We have 12 films that contain titanium and want one whose density of states at the Fermi level is 1.76 states/eV per atom, give or take 0.02 states/eV per atom. The density of states at the Fermi level is calculated with the unnamed plane-wave code at the r2SCAN level, one crystal at a time.

From earlier calculations we already know the mean nearest-neighbour distance of each candidate:

```
candidate            crystal structure                     film  mean nearest-neighbour distance (Å)
HfTi2TaSi4(010)                      –  10 Å, Hf at the surface                                 2.48
Ti2Nb3Si5C10(11-20)                  –   8 Å, Ti at the surface                                 1.90
TiSi2(010)                        Immm                    5.1 Å                                 2.58
TiN(110)                     rock salt                    4.5 Å                                 2.05
MgTiTlAg(110)                    F-43m                    4.8 Å                                 2.77
Ti2N(001)                     I4_1/amd                    8.8 Å                                 2.06
Ti2NiSn(100)                      Ama2                    9.1 Å                                 2.52
TiTaSi2(010)                         –  10 Å, Ta at the surface                                 2.46
Ti3Ag(111)                  Cu3Au type                    9.3 Å                                 2.83
TiWO4(100)                     P-42_1m                    9.6 Å                                 1.89
Ti2TaVSi4(010)                       –   10 Å, V at the surface                                 2.46
ZrTi2N3(001)                      Immm                    9.3 Å                                 2.10
```

Earlier results for films that contain titanium show that those with a larger mean nearest-neighbour distance mostly have a higher density of states at the Fermi level. We use this to guide our choice.

The search starts with Ti2Nb3Si5C10(11-20), for which we obtain 0.41 states/eV per atom. Since the value is too low, we look for a larger mean nearest-neighbour distance. Ti3Ag(111) has 2.83 Å, and its result is 1.76 states/eV per atom. The result is near enough to 1.76 states/eV per atom, and this crystal is the one we wanted.